# Setting the minimum direct gap of ZnInAsSe (R3m) by varying the thickness of a film with (11-20) faces

For ZnInAsSe (R3m), we look for the thickness of a film with (11-20) faces that brings the minimum direct gap to 2.6 eV, within 0.1 eV. The runs are done with HSE06 in the unnamed plane-wave code. Runs can only be done at 4.2, 8.3, 12.5 and 16.7 Å. Nothing in between is available.

The search begins at 8.3 Å, with a result of 2.0 eV.
This is too low, and a single run does not show which way to go. A second run at 12.5 Å gives 1.7 eV.
The value moved away from the target. Turning to the other side, at 4.2 Å, gives 2.6 eV.
The target of 2.6 eV is met within the tolerance, and the search finishes after three runs.